Aim: find which of 12 crystals that contain germanium has a formation energy of −0.34 eV/atom, within 0.08 eV/atom. The formation energy is calculated with PBEsol in VASP, one candidate at a time. The volume per atom of every candidate is known from earlier calculations:

```
candidate      structure  volume per atom (Å³)
ZrNbSi2Ge2            C2                  16.0
Fe6SiGe2Sn3         P3m1                  15.2
Zn2GePbO6             R3                  11.0
Si2GeSnSe8            P2                  29.8
Co2NiPtSi2Ge2       P4mm                  12.6
MgGeBiN             P3m1                  21.4
Si3Ge3Sn2             Cm                  24.3
MoGeO5            Pmn2_1                  12.2
GePbC2              P3m1                  15.1
Ge3C              P6_3mc                  17.0
Na3Co3GeO8          P2/m                  10.0
Zr3TaSi3Ge          Pmm2                  17.3
```

Earlier data on crystals that contain germanium: volume per atom and formation energy mostly rise together. So a larger volume per atom points to a higher formation energy. This guides the selection.

Start with Ge3C. The run gives 0.56 eV/atom.

The result is too high. Next is a crystal with a smaller volume per atom: Zn2GePbO6, with 11.0 Å³. It gives −1.37 eV/atom.

A straight line through the last two results puts the target at a volume per atom of about 14.2 Å³. Of the candidates left, GePbC2 comes nearest with 15.1 Å³, and it gives 1.03 eV/atom.

A straight line through the last two results puts the target at a volume per atom of about 12.8 Å³. Closest among those left is Co2NiPtSi2Ge2 (12.6 Å³), which gives −0.37 eV/atom.

This crystal meets the target. The search is complete.